What biaxial strain in the (010) plane gives NbV (Cmmm) an in-plane stress of −3.8 GPa, within 0.5 GPa? LAK calculations in VASP 6.6.1 provide the answer. The choice is limited to -2.4, -1.2, +1.2 and +2.4 %, since runs are possible only there.

The search starts at +2.4 %, which gives 3.5 GPa. The value so far is too high. Since more stretching needs more tensile stress, the next setting is +1.2 %, which gives 2.7 GPa. Continuing in the same direction, a run at −2.4 % gives −7.1 GPa. By a straight line through the last two points the target lies at about −1.2 %. The run at −1.2 %, nearest to it, gives −3.6 GPa. The result is within the tolerance, and no further run is needed.

The following table gives every run in the sequence in which it was carried out.

\begin{tabular}{lr}
\hline
strain (\%) & in-plane stress (GPa) \\
\hline
2.4 & 3.5 \\
1.2 & 2.7 \\
-2.4 & -7.1 \\
-1.2 & -3.6 \\
\hline
\end{tabular}